**Finding a crystal with a given change in volume per atom among silver-doped crystals**

Which of 12 silver-doped crystals has a change in volume per atom of -1.340 %, within 0.200 %? To answer this, the change in volume per atom of one candidate after another is calculated with PBE in Quantum ESPRESSO.

For each candidate, the distance to the site's neighbours has been computed before. The following table lists these values.

<table>
<tr><th>candidate</th><th>crystal structure</th><th>defect</th><th>mean distance to neighbours (Å)</th></tr>
<tr><td>Au</td><td>fcc</td><td>Ag-doped, cell of 27 atoms</td><td>2.930</td></tr>
<tr><td>Hf2Al3Pd</td><td>R-3m</td><td>Ag-doped, cell of 24 atoms</td><td>2.652</td></tr>
<tr><td>YPtBi</td><td>half-Heusler</td><td>Ag-doped, cell of 24 atoms</td><td>2.970</td></tr>
<tr><td>CoNi2S4</td><td>I4_1/amd</td><td>Ag-doped, cell of 28 atoms</td><td>2.414</td></tr>
<tr><td>Si3GeO8</td><td>Cmmm</td><td>Ag-doped, cell of 24 atoms</td><td>2.012</td></tr>
<tr><td>Zr2Au</td><td>I4/mmm</td><td>Ag-doped, cell of 27 atoms</td><td>3.090</td></tr>
<tr><td>MgTiB2O6</td><td>R-3</td><td>Ag-doped, cell of 40 atoms</td><td>2.281</td></tr>
<tr><td>SiGe3O8</td><td>Cmmm</td><td>Ag-doped, cell of 48 atoms</td><td>2.036</td></tr>
<tr><td>Na2Pt</td><td>Cmcm</td><td>Ag-doped, +1.5% biaxial strain in the (10-10) plane, cell of 24 atoms</td><td>3.246</td></tr>
<tr><td>Ca2LiMg</td><td>Heusler</td><td>Ag-doped, cell of 32 atoms</td><td>3.321</td></tr>
<tr><td>Sr2TiSnO6</td><td>I4/m</td><td>Ag-doped, cell of 40 atoms</td><td>2.886</td></tr>
<tr><td>TiZnGa2</td><td>P4/mmm</td><td>Ag-doped, cell of 32 atoms</td><td>2.816</td></tr>
</table>

The search is guided by a trend seen in earlier results for silver-doped crystals, where a larger distance to the site's neighbours mostly comes with a smaller change in volume per atom. We begin with Ag-doped Zr2Au, for which the calculation gives 0.060 %. Since the last result is too high, Ag-doped Ca2LiMg is chosen next for its larger distance to the site's neighbours of 3.321 Å. The calculation gives -1.317 %. The result falls within the tolerance, so this crystal is the one sought, found after two runs.